This entry records a search for the share of Cd replaced by Zn that brings the mean nearest-neighbour distance of CdTe (zinc blende) to 2.69 Å, with a tolerance of 0.01 Å. Each run uses LDA in CP2K. The settings open to calculation are limited to 0, 25, 50, 75 and 100 %.

The initial calculation, at 0 %, returns 2.79 Å. With the first result too high at an end of the range, only one side of the settings was left to try. Setting 25 % came next and yielded 2.69 Å. This meets the target within the tolerance, so the search is complete after two runs.